At which biaxial strain in the (10-10) plane does Ni4Si3Ge (R3) have a mean nearest-neighbour distance of 2.3679 Å? A deviation of up to 0.0005 Å is accepted. The search uses PET-OMat-S calculations run in UPET. No runs can be made at settings other than -2.25, -1.5, -0.75 and 0 %.

The search starts at 0 %. The result is 2.3772 Å. The last result was too high. It follows from physics that stretching a crystal usually moves its atoms apart. The search accordingly proceeds to -0.75 %. The run gives 2.3741 Å.

Drawing a straight line through the last two runs puts the target at about -2.25 %. The run is made at -2.25 %, as close as possible. It gives 2.3677 Å. The tolerance is met. The search concludes with three runs in total.

The following table gives every run described so far. The rows follow the order in which the runs were made.

```
strain (%)  mean nearest-neighbour distance (Å)
0                                        2.3772
-0.75                                    2.3741
-2.25                                    2.3677
```